Objective: identify which of 8 crystals that contain tungsten has a Fermi velocity of 3.328 ×10⁵ m/s, within 0.100 ×10⁵ m/s. The Fermi velocity is calculated with PBE in VASP, one candidate at a time.

The table below gives the mean atomic mass of every candidate, which is known beforehand.

| candidate | mean atomic mass (u) |
|---|---|
| W2SiGe (Pmmm) | 117.10 |
| AlWN2 (Imm2) | 59.71 |
| TaW2 (CdI2 type) | 182.88 |
| NbWMo2 (Cmm2) | 117.16 |
| AlWCO (P3m1) | 59.71 |
| TiWGeC (R3m) | 79.09 |
| Ni2CuW (Heusler) | 91.19 |
| RuWN (R3m) | 99.64 |

The choice of candidate follows a trend seen in earlier results for crystals that contain tungsten. There, a higher mean atomic mass mostly comes with a higher Fermi velocity.

TaW2 is calculated first. Its Fermi velocity is 7.205 ×10⁵ m/s.

The last value is too high. Moving to a lower mean atomic mass, the next candidate is RuWN, with 99.64 u. It gives 3.213 ×10⁵ m/s.

Since the value falls short of the target, W2SiGe is chosen next for its higher mean atomic mass of 117.10 u. Result: 6.256 ×10⁵ m/s.

After three runs, the search ends with no crystal found. On the evidence and the guiding rule, the required mean atomic mass lies between 99.64 u and 117.10 u, and no remaining candidate has a mean atomic mass in that range. The nearest value obtained was that of RuWN, 3.213 ×10⁵ m/s.